The target is a band gap of 1.57 eV for SiSnC2 (P3m1), with a tolerance of 0.01 eV. The biaxial strain in the (0001) plane is varied between runs, each calculated with PBEsol in GPAW. At settings other than -2.25, -1.5, -0.75 and 0 %, no runs could be done.

The search begins at -1.5 %, where the result is 1.47 eV. The result falls short of the target, and one run alone does not show which way the setting should change. A second run at 0 % gives 1.58 eV. With this value the tolerance is met, and the search is complete. By interpolation between the runs, the setting that gives exactly 1.57 eV is about -0.136 %.